To find the strain along [010] under uniaxial stress that gives Sr2CuO3 (Immm) a uniaxial stress of -2.6 GPa (within 0.3 GPa), we ran a series of r2SCAN calculations in VASP. For this question, the choice is limited to -1.5, -0.75, +0.75 and +1.5 %, since those are the only settings at which runs are possible.

A first calculation at +0.75 % returns 1.3 GPa. The current value is too high, and more stretching needs more tensile stress. This points to -1.5 % as the next setting. The run gives -2.7 GPa. Done after two runs: the setting -1.5 % gives -2.7 GPa, within tolerance.